## Searching crystals of space group I-4 that contain oxygen for a target minimum direct gap

This search asks which of 11 crystals of space group I-4 that contain oxygen reaches a minimum direct gap of 1.3 eV, within 0.1 eV. The minimum direct gap is computed for a single candidate at each step, with PBEsol in VASP 6.6.1. From earlier calculations we already know the formation energy of each candidate:

```
candidate   formation energy (eV/atom)
BaSrWMoO8                        −2.67
HfSiSn2O8                        −2.41
YV2BiO8                          −2.57
BaMgWMoO8                        −2.42
CaCdMo2O8                        −2.21
KAuRe2O8                         −1.37
NaLaHfSnO6                       −2.79
YHf2TaO8                         −3.46
Cr2AgBiO8                        −1.51
BeTeO4                           −1.43
BaCaWMoO8                        −2.64
```

In earlier results for crystals of space group I-4 that contain oxygen, formation energy and minimum direct gap mostly move in opposite directions: a higher formation energy tends to mean a smaller minimum direct gap.

Our first calculation is for HfSiSn2O8, and it gives a minimum direct gap of 2.4 eV. Too high. We move to Cr2AgBiO8, whose formation energy is higher at −1.51 eV/atom, and get 1.3 eV. This is close enough, so the search ends with this crystal after two runs.